Goal: a formation energy of -1.22 eV/atom (tolerance 0.10 eV/atom) among 12 crystals of three elements. Method: optB88-vdW in SIESTA 5.4.2, one candidate per run.

Known mean atomic mass of the candidates:

```
candidate  structure  mean atomic mass (u)
TaMo3S8        P-6m2                  60.4
LiAlO2           R3m                  16.5
Al2SeS           R3m                  41.2
Ni2AgSn      Heusler                  86.0
ZnGeN2          R-3m                  41.5
Fe2GeP         P-6m2                  53.8
GaIn3P4        Pm-3m                  67.3
InAg9Bi2       P-6m2                 125.3
Zn4SbAs         P4mm                  76.4
Sc4GeTe7       P-3m1                  95.5
ZnSiP2         I-42d                  38.9
ZrHf3O8         C2/m                  62.9
```

Among crystals of three elements, earlier results indicate that a higher mean atomic mass usually comes with a higher formation energy. This tells me which candidate to try.

I started with Sc4GeTe7 and obtained -1.08 eV/atom.

Since the value exceeds the target, I took Ni2AgSn, whose mean atomic mass is lower at 86.0 u. The result was 0.03 eV/atom.

For Ni2AgSn the value moved the wrong way, so the mean atomic mass is only a rough guide. The search continued. To bring the value down, I picked TaMo3S8, with a lower mean atomic mass (60.4 u), and got -1.25 eV/atom.

This crystal is the one I was looking for.